Which of 14 crystals that contain barium has a mean nearest-neighbour distance of 2.3080 Å, within 0.0400 Å? I worked through them one at a time with SevenNet-0 calculations in SevenNet 0.13.0.

The table below gives the known mean atomic mass of each candidate.

| candidate | mean atomic mass (u) |
|---|---|
| Ba3SrNb2O9 (P-3m1) | 55.29 |
| BaSrPb2O6 (Cmmm) | 73.53 |
| BaSbBr (Fmmm) | 113.00 |
| BaS (rock salt) | 84.70 |
| BaCaV2O6 (P4/mmm) | 37.53 |
| BaCuRuAs2 (I-4m2) | 90.36 |
| BaSrIrO4 (I4mm) | 68.74 |
| BaSrZr2O6 (I-42m) | 50.34 |
| BaZrAl2O6 (P4/mmm) | 37.85 |
| Ba2NaLaTi4O12 (P4/mmm) | 41.00 |
| BaCaCd2O4 (P4/mmm) | 58.28 |
| Ba2CuP2O8 (C2/m) | 40.63 |
| BaCaF4 (R-3m) | 42.23 |
| Ba2NaReO6 (Fm-3m) | 57.99 |

For crystals that contain barium, earlier results show that those with a higher mean atomic mass mostly have a larger mean nearest-neighbour distance, so I used that to guide the choice.

For BaCuRuAs2, my first candidate, the mean nearest-neighbour distance is 2.6490 Å. With the value too high, the next candidate is BaSrPb2O6, with a lower mean atomic mass (73.53 u). It yields 2.3003 Å. That matches 2.3080 Å, so this is the crystal I was after, found in two runs.